Search over biaxial strain in its plane for a target work function in NiO (single layer)

Using VASP with PBE, we look for the biaxial strain in its plane at which the work function of NiO (single layer) comes to 4.91 eV, to within 0.01 eV. At settings other than -2, -1, 0, +1 and +2 %, no runs can be done.

Starting at -1 % yields 4.84 eV. With the value below target and no direction yet known, a run at +1 % follows and yields 4.97 eV. A straight line through the last two runs reaches the target at about +0.1 %. The nearest available setting, 0 %, gives 4.91 eV. The target of 4.91 eV is met within the tolerance, and the search is complete after three runs.